# Biaxial strain in the (0001) plane as a control on the volume per atom of Ca3Ag3SbAsP (P-6)

My aim in this section is to find the biaxial strain in the (0001) plane at which Ca3Ag3SbAsP (P-6) attains a volume per atom of 22.150 Å³, to within 0.020 Å³. The calculations were done with SevenNet-0, using SevenNet. Calculations are available only at the following settings: -1, -0.5, 0, +0.5 and +1 %.

The run at +0.5 %, with which I began, gives 22.491 Å³.

The value so far is too high. Since stretching a crystal usually gives it more volume, I move to -0.5 %, which gives 22.265 Å³.

Drawing a straight line through the two most recent points, I expect the target at about -1.01 %. The nearest setting I can use is -1 %, giving 22.151 Å³.

The result falls within the tolerance, and three runs were enough to reach it.